For WSeS (P-6m2), which biaxial strain in the (0001) plane brings the minimum direct gap to 1.57 eV, within 0.03 eV? We calculate it with LDA, using SIESTA. The crystal structures were relaxed beforehand with PBE+D3(BJ), a different method from the one used here. The available runs are at -2.4, -1.2, 0, +1.2 and +2.4 % only.

Starting from +1.2 %, we obtain 1.40 eV. The value falls short, but one run gives no direction. At 0 % we get 1.56 eV. This is close enough to 1.57 eV, within the tolerance. The search ends after two runs.